## Search among crystals that contain palladium for a given density

One candidate at a time, the density of 10 crystals that contain palladium is calculated with PBEsol in CP2K until one lies within 0.30 g/cm³ of 4.31 g/cm³. For every candidate, the known mean atomic mass is given in the following table.

| candidate | mean atomic mass (u) |
|---|---|
| HfPd2 (I4/mmm) | 130.44 |
| ZrNb2PdSi4 (Pm) | 61.97 |
| Mn2CoPd (P4/mmm) | 68.81 |
| AuHgPd2 (Heusler) | 152.60 |
| CuAgPdGe (F-43m) | 87.62 |
| CoPd3Si2Ge2 (P4mm) | 72.45 |
| Na2PdH4 (I4/mmm) | 22.35 |
| PdSe (NiAs type) | 92.70 |
| Pd3IrSi4 (P4mm) | 77.98 |
| CoPdSi4 (P4/mmm) | 46.28 |

In earlier results for crystals that contain palladium, the density is mostly higher where the mean atomic mass is higher. This is used to choose the next candidate.

First in line is CoPd3Si2Ge2, whose density is 8.46 g/cm³. With the result too high, Na2PdH4 is chosen for its lower mean atomic mass of 22.35 u. It yields 2.88 g/cm³. Drawing a straight line through the two latest results gives a mean atomic mass of about 35.19 u. Among the remaining crystals, CoPdSi4 (46.28 u) is nearest, with a result of 5.45 g/cm³. No remaining candidate has a mean atomic mass between 22.35 u and 46.28 u, which is where the results so far and the guiding rule put the wanted crystal. The search therefore ends without finding it. The nearest value was 5.45 g/cm³, obtained for CoPdSi4.